At which pressure does the band gap of GaInSeS (P-6m2) come to 0.769 eV, within 0.010 eV? Calculations with PBE+D3(BJ) in GPAW are used to answer this. Runs are possible at 0, 2, 4 and 6 GPa only, so the answer has to be one of these settings.

The search begins at 0 GPa, with a result of 0.629 eV. With the first setting already at the limit of the range and its result too low, every remaining candidate lies on one side. Next in line is 2 GPa, with a result of 0.672 eV. A straight line through the last two runs reaches the target at about 6.5 GPa. The nearest available setting is 6 GPa, which gives 0.871 eV. According to a straight line through the two latest runs, the target should be met near 3.9 GPa. The nearest setting, 4 GPa, gives 0.766 eV. With this value inside the tolerance, the search stops after four runs.